The question addressed here is which strain along [0001] under uniaxial stress brings the density of Hf4TiC2N3 (R3m) to 11.978 g/cm³, to within 0.010 g/cm³, and it is answered by a series of r2SCAN calculations with VASP. Only the settings -1.5, -0.75, 0, +0.75 and +1.5 % are admissible in the runs, which means that the search proceeds over these values alone.

Starting at -1.5 %, we obtain 12.034 g/cm³.

As the current result is too high and stretching a crystal usually lowers its density, the search continues on the side this indicates, with 0 %. That run gives 11.930 g/cm³.

From a straight line through the last two points, the target should lie at about -0.69 %. The closest setting that can be used is -0.75 %, which yields 11.983 g/cm³.

With this value inside the tolerance, the search is complete after three runs.